Find, among 9 crystals that contain carbon, one with a density of states near the Fermi level of 0.365 states/eV per atom within 0.008 states/eV per atom. Each candidate is calculated in turn with optB88-vdW in CP2K. All crystal structures had first been relaxed with r2SCAN+rVV10. Known beforehand is the mean atomic mass of every candidate:

<table>
<tr><th>candidate</th><th>mean atomic mass (u)</th></tr>
<tr><td>Ti2CS2 (I4/mmm)</td><td>34.37</td></tr>
<tr><td>GePbC (P-3m1)</td><td>97.28</td></tr>
<tr><td>SiSnC2 (Pmm2)</td><td>42.70</td></tr>
<tr><td>Sn2CS2 (I4/mmm)</td><td>62.71</td></tr>
<tr><td>HfSiC2 (Pmm2)</td><td>57.65</td></tr>
<tr><td>Hf2CS2 (I4/mmm)</td><td>86.62</td></tr>
<tr><td>GeSnC (P-3m1)</td><td>67.78</td></tr>
<tr><td>SiGeC (P-3m1)</td><td>37.58</td></tr>
<tr><td>SiPbC2 (Pmm2)</td><td>64.83</td></tr>
</table>

Guide: in earlier results for crystals that contain carbon, the density of states near the Fermi level is mostly lower where the mean atomic mass is higher. Calculating SiPbC2 first yields a density of states near the Fermi level of 0.316 states/eV per atom. Too low, so the next pick has a lower mean atomic mass: HfSiC2, 57.65 u, giving 0.370 states/eV per atom. This is the one looked for. It agrees with 0.365 states/eV per atom within the tolerance.